Calculations with PBEsol in the unnamed plane-wave code are used to determine the biaxial strain in the (10-10) plane at which the mean nearest-neighbour distance of Ge (P6_3/mmc) comes to 2.4593 Å, within a tolerance of 0.0009 Å. The settings available for the runs are limited to 0, +1.2, +2.4 and +3.6 %.

We begin at 0 %, where the calculation yields 2.4534 Å.

The result up to this point is too low. It is known that stretching a crystal usually moves its atoms apart, so the setting has to be shifted accordingly, and with +2.4 % the calculation gives 2.4641 Å.

A linear estimate from the last two runs places the target at roughly +1.3 %, so the next run is at the nearest available setting, +1.2 %. It gives 2.4588 Å.

That is within the tolerance around the target of 2.4593 Å, which brings the search to an end.

All of the calculations mentioned above appear in the table below, listed in the order in which they were run.

| strain (%) | mean nearest-neighbour distance (Å) |
|---|---|
| 0 | 2.4534 |
| 2.4 | 2.4641 |
| 1.2 | 2.4588 |